Search among crystals of three elements for a given maximum atomic spin moment

The task is to find, among 12 crystals of three elements, one with a maximum atomic spin moment of 6.67 μB within 0.20 μB. Candidates are calculated one by one with PBE+U in VASP 6.6.1. The table gives the volume per atom of the candidates, known from earlier calculations.

| candidate | volume per atom (Å³) |
|---|---|
| FeAgF4 (P2_1/c) | 14.5 |
| GdCrBi3 (Pbcm) | 27.3 |
| NaCr4F13 (I-4) | 11.5 |
| V2Ga2O7 (Fd-3m) | 10.3 |
| NiI3O9 (P3) | 15.1 |
| EuCu2P4 (Fddd) | 18.3 |
| EuZn2Cu9 (P6_3/mmc) | 14.7 |
| In2NiF5 (Cmcm) | 14.9 |
| Sc3NiO6 (Cmc2_1) | 11.3 |
| YCoO3 (Pnma) | 10.5 |
| LiNi2F6 (P4_2nm) | 10.9 |
| Gd4Zn3Si5 (P-6m2) | 20.0 |

For crystals of three elements, earlier results link a larger volume per atom to a larger maximum atomic spin moment in most cases. The choice of the next candidate follows this trend.

First comes FeAgF4. Its maximum atomic spin moment is 4.40 μB.

To raise the result, a crystal with a larger volume per atom is taken: Gd4Zn3Si5 (20.0 Å³). Its result is 6.95 μB.

A linear estimate from the last two results points to a volume per atom of about 19.4 Å³. The closest remaining candidate is EuCu2P4, at 18.3 Å³, which gives 6.73 μB.

This is the crystal that was looked for, and the search stops here.